### Which biaxial strain in the (001) plane gives Ge2CO2 (I-4m2) the minimum direct gap we want?

At which biaxial strain in the (001) plane does the minimum direct gap of Ge2CO2 (I-4m2) reach 2.805 eV, within 0.008 eV? We answer this with HSE06@PBE calculations in GPAW. Before these calculations, all structures were relaxed with PBE+D3(BJ). In this exercise, calculations are limited to -3, -2, -1 and 0 %.

The calculation at 0 % comes out at 2.741 eV. With -1 %, the next run gives 2.801 eV. This is the only direction left, because the first run used the last setting at one end of the range and its value was too low. That is close enough to the target of 2.805 eV, and we stop after two runs.